**Which of the crystals of three elements has the wanted volume per atom**

The task is to find, among 12 crystals of three elements, one with a volume per atom of 29.9 Å³, within 0.6 Å³. Candidates are calculated one by one with rev-vdW-DF2 in VASP 6.6.1.

The following table gives the mean atomic mass, known in advance, for all candidates:

```
candidate         mean atomic mass (u)
Ga2GeTe4 (R-3m)                  103.2
CdCu3S4 (P4mm)                    53.9
MnPO3 (C2/m)                      26.8
GeSnC2 (P3m1)                     53.8
GaIn7S8 (Cm)                      70.6
NbW3Se8 (Pmm2)                   106.3
Ti2CuMo (P4/mmm)                  63.8
VPtS4 (P2/m)                      62.4
Sc4Te3Se3 (C2/m)                  80.0
Sn2TeSe (Amm2)                   111.0
InAgO (Pma2)                      79.6
BiSbTe3 (R3m)                    142.7
```

The choice is guided by earlier results. For crystals of three elements, a higher mean atomic mass mostly means a larger volume per atom. The first candidate is Ti2CuMo. Its volume per atom comes out at 15.0 Å³. This is too low. The next candidate should have a higher mean atomic mass. BiSbTe3, at 142.7 u, gives 33.7 Å³. The result is above the target, so we pick a crystal with a lower mean atomic mass. This is Sn2TeSe, with 111.0 u. It yields 29.5 Å³. Its result meets the target of 29.9 Å³. This crystal is the answer.